Which of these 10 films with (10-11) faces has a surface energy of 0.8 J/m², within 0.1 J/m²? I answered this with SevenNet-0 calculations in SevenNet, one candidate after another.

From earlier calculations I already have the mean nearest-neighbour distance for every candidate, listed below.

| candidate | crystal structure | film | mean nearest-neighbour distance (Å) |
|---|---|---|---|
| CaMg2Sb2(10-11) | P-3m1 | 17.7 Å | 2.92 |
| Al2O3(10-11) | R-3c | 4.0 Å | 1.74 |
| Al3Cu2(10-11) | P-3m1 | 8.8 Å | 2.47 |
| TaN(10-11) | P-62m | 7.3 Å | 2.05 |
| ZrB2(10-11) | P6/mmm | 6.5 Å | 2.01 |
| TiB2(10-11) | P6/mmm | 12.1 Å | 1.93 |
| In2O3(10-11) | R-3c | 6.9 Å | 2.13 |
| Sc2O3(10-11) | P-3m1 | 10.3 Å | 2.00 |
| ZrGe2O6(10-11) | P-31m | 12.4 Å | 1.89 |
| Ta2VN3(10-11) | P-62m | 9.6 Å | 1.96 |

For films with (10-11) faces, earlier results suggest that the surface energy is mostly lower when the mean nearest-neighbour distance is larger. I pick the next candidate with this in mind. The first run, on ZrB2(10-11), gives 2.3 J/m². To bring the value down I go to a larger mean nearest-neighbour distance: CaMg2Sb2(10-11) at 2.92 Å gives 0.5 J/m². Too low, so I move to a smaller mean nearest-neighbour distance and pick Al3Cu2(10-11) (2.47 Å). The result is 0.8 J/m². The result is close enough to 0.8 J/m², which makes this the crystal I was after.